# Progress report: searching crystals of space group R3m that contain carbon for a given elastic constant C11

Among 11 crystals of space group R3m that contain carbon, I am looking for one with an elastic constant C11 of 133.7 GPa, within 10.0 GPa. I calculate the elastic constant C11 one candidate at a time with PBEsol in VASP.

For each candidate, the volume per atom from earlier calculations is listed below.

```
candidate  volume per atom (Å³)
TiNbC                     13.34
B2CS                       8.93
VAlC2                     11.66
NaCNO                     14.19
HfNbC                     14.80
SiSnC2                    13.05
TiSi3C4                   10.96
Al2TeC                    18.98
ZrNbC                     15.18
Ti2Si3C5                  11.31
VInC2                     13.63
```

Earlier results for crystals of space group R3m that contain carbon indicate that the elastic constant C11 tends to be lower when the volume per atom is larger, so I chose candidates with this in mind. The first candidate is VInC2, with an elastic constant C11 of 231.8 GPa. The value is above the target. I therefore chose ZrNbC, with its larger volume per atom of 15.18 Å³, and got 303.3 GPa. The rule of thumb failed for ZrNbC, whose result moved away from the target. The volume per atom alone does not settle it, so the search continues. Since the result is too high, I moved to Al2TeC, whose volume per atom is larger at 18.98 Å³. The result is 134.7 GPa. This crystal meets the target of 133.7 GPa, and I stopped the search here.